The question is which of 10 crystals of space group Amm2 reaches an effective electron mass of 0.285 mₑ, to within 0.030 mₑ. Each candidate is calculated separately with r2SCAN, using GPAW.

The following table gives the band gap of the candidates, taken from earlier calculations.

| candidate | band gap (eV) |
|---|---|
| Si22SnC | 0.5 |
| Y2AlIn3N6 | 0.9 |
| Sr3ZrHfTiO9 | 3.1 |
| Zr3GeO8 | 3.3 |
| Cs5KS6 | 1.9 |
| Y3BiSe2O4 | 2.2 |
| Li5PS4Cl2 | 3.1 |
| KTlPb2I6 | 2.7 |
| SrTi3Pb2O9 | 2.4 |
| AlGaIn6Se8 | 0.6 |

Among crystals of space group Amm2, a larger band gap mostly goes with a larger effective electron mass, as earlier results show. We use this to choose among the candidates.

Starting with Li5PS4Cl2, we obtain 1.189 mₑ. The result is above the target. The next choice is a crystal with a smaller band gap: Si22SnC, at 0.5 eV. It gives 0.272 mₑ. No further crystals need to be checked, because this result is within the tolerance. This crystal is the one that was looked for.